We have 15 crystals that contain zirconium and want one with a formation energy of -3.1123 eV/atom, within 0.1000 eV/atom. The formation energy is calculated for one candidate at a time, with MACE-MPA-0 using MACE.

The following table shows the mean nearest-neighbour distance of the candidates, as found in earlier calculations.

| candidate | mean nearest-neighbour distance (Å) |
|---|---|
| ZrSi3Ge2C2 (P3m1) | 2.148 |
| Zr2Ag (I4/mmm) | 3.051 |
| ZrHfTi2O8 (P1) | 1.927 |
| ZrAgGe (I4/mmm) | 2.771 |
| CaZrP2 (R-3m) | 2.727 |
| CaZrAl2O6 (Imm2) | 1.956 |
| Zr2HfSe6 (I4/mmm) | 2.843 |
| ZrSi5N8 (R-3m) | 1.859 |
| Zr2TiNbO8 (Pmmm) | 2.055 |
| ZrHfPb2O6 (Imm2) | 2.118 |
| ZrHfGeSnO8 (Pmmm) | 2.028 |
| Zr4AlN3 (P6_3/mmc) | 2.372 |
| Zr2HfCN2 (I4mm) | 2.269 |
| Ba4Zr2HfTiO12 (I4mm) | 2.218 |
| ZrSiGe2 (Pmm2) | 2.534 |

For crystals that contain zirconium, a larger mean nearest-neighbour distance has mostly gone together with a higher formation energy in earlier results. We use this to decide which candidate to try.

For the first candidate, CaZrAl2O6, the formation energy is -3.2207 eV/atom.

That is too low, so the next candidate should have a larger mean nearest-neighbour distance: Zr2TiNbO8, at 2.055 Å. It gives -3.1522 eV/atom.

This matches the target within the tolerance, so this crystal is the one we were looking for.